Which of 15 crystals that contain hydrogen has a band gap of 3.359 eV, within 0.200 eV? We calculate the band gap for one candidate at a time, with LDA in CP2K. r2SCAN provides the relaxed structures. The calculations here start from them.

Each candidate comes with a known mean atomic mass, listed below.

```
candidate,structure,mean atomic mass (u)
Zr2HF,P-4m2,50.61
ScH3C3O6,R3m,13.85
Zr4H3F,I-42m,48.36
FeHO2,Cmcm,22.21
K2Na2H4SeS3,Cm,25.28
Zr4HF3,I-42m,52.86
MnH4BrClO2,Cm,22.92
MgB2H8,P4_2nm,4.91
Na2PHO4,P2_1,17.74
ScGe3H3O6,R3m,27.84
CdHClO,P6_3mc,41.22
MnH4Cl2O2,C2/m,17.99
ZrH,P4_2/mmc,46.12
AlHO2,Pa-3,15.00
TiH2,fluorite,16.63
```

We draw on earlier results for crystals that contain hydrogen. In these, a higher mean atomic mass mostly means a smaller band gap. That steers the choice. The search begins with FeHO2, at a band gap of 0.000 eV. Too low. MgB2H8 has a lower mean atomic mass, 4.91 u. Its result is 5.260 eV. Fit a straight line to the last two results. The target sits at a mean atomic mass of about 11.16 u. ScH3C3O6, with 13.85 u, is the best match left and yields 3.461 eV. This is within the tolerance of the target, and the search stops after three runs.